We search for the share of La replaced by Sc that brings the volume per atom of LaAlO3 (cubic perovskite) to 9.4 Å³ within 0.1 Å³, using PBEsol in VASP. The setup permits calculations at 0, 25, 50, 75 and 100 % and at no other settings.

We start at 0 % and obtain 10.7 Å³.

The search opens at the extreme end of the range, and the result there is too high. That leaves settings on one side only. We run 50 % next and obtain 10.1 Å³.

The last step goes the right way but not far enough, so the next run moves on to 100 %. It gives 9.4 Å³.

This is close enough to 9.4 Å³ to meet the tolerance, so no further runs follow.